Control of mean nearest-neighbour distance in La3Pt3Bi4 (I-43d) by biaxial strain in the (001) plane

At what biaxial strain in the (001) plane does the mean nearest-neighbour distance of La3Pt3Bi4 (I-43d) reach 2.9045 Å, within 0.0009 Å? Calculations with PET-OMAD-S in UPET are used to answer this. Calculations are available only at -1, 0, +1 and +2 %.

A first calculation at +2 % gives 2.9233 Å. Given that stretching a crystal usually moves its atoms apart and that the present value is too high, the next run uses 0 %. Its result is 2.9159 Å.

This step was in the right direction but too short. Continuing to -1 % gives 2.9046 Å. This run is within the tolerance, and the search concludes after three runs.